For Ga2TeSe (P-6m2), the lattice parameter c is to be brought to 16.1532 Å within 0.0400 Å by choosing the pressure. Runs use PET-OMat-S+D3(BJ) in UPET 0.3.1. Calculations are limited to 0, 1, 2, 3 and 4 GPa.

The first run, at 2 GPa, gives 15.6592 Å. 0 GPa is tried next because the value so far is too low and pressure usually shortens the lattice parameters. The result is 16.1560 Å. That meets the target of 16.1532 Å within the tolerance, so no further runs are needed.